Calculations with RPBE+SOC in GPAW are used to find at which biaxial strain in its plane the minimum direct gap of ZrHf3Se8 (single layer) comes to 0.671 eV, within 0.010 eV. The crystal structures were relaxed beforehand with PBE. Runs are possible only at 0, +0.75, +1.5 and +2.25 %.

At +1.5 %, the first run gives 0.589 eV.

Too low. A second run at +2.25 % is needed to see the trend. It gives 0.667 eV.

This lies within the tolerance. The search stops here, after two runs.